# A search over the biaxial strain in the (001) plane for a chosen in-plane stress of PtGe2 (Pnnm)

This search aims to find the biaxial strain in the (001) plane at which PtGe2 (Pnnm) attains an in-plane stress of 2.48 GPa, to within 0.50 GPa, using PBEsol calculations in Quantum ESPRESSO. Because the runs could be performed only at -2, -1, +1 and +2 %, the search for the wanted value is restricted to these settings.

The search opens with a run at +2 %, which gives 5.33 GPa. The value so far was too high. Because more stretching needs more tensile stress, the next run used +1 %, which gave 2.64 GPa. The result falls within the tolerance, which ends the search after two runs.